Minimum direct gap of Si3Ge5 (P3m1) as a function of pressure

This part of the data set records a search for the pressure that brings the minimum direct gap of Si3Ge5 (P3m1) to 0.520 eV, to within 0.010 eV, using calculations with r2SCAN in VASP 6.6.1. Structural relaxation was done in a separate, earlier step with PBE, and the values here were computed on the resulting structures. Runs can be carried out at 0, 2, 4 and 6 GPa and at no other settings.

At 6 GPa, the starting point, the calculation yields 0.742 eV.

The search began at one end of the settings, where the result turned out too high. Only one direction was left open after that, and the following run, at 2 GPa, gave 0.602 eV.

According to a linear estimate based on the last two runs, the target is reached at about -0.3 GPa. The nearest available setting is 0 GPa, where the result is 0.518 eV.

This is within the tolerance of the target, so the search ended here after three runs.

The runs described above are summarised in the table that follows, listed in the order in which they were run.

```
pressure (GPa)	minimum direct gap (eV)
6	0.742
2	0.602
0	0.518
```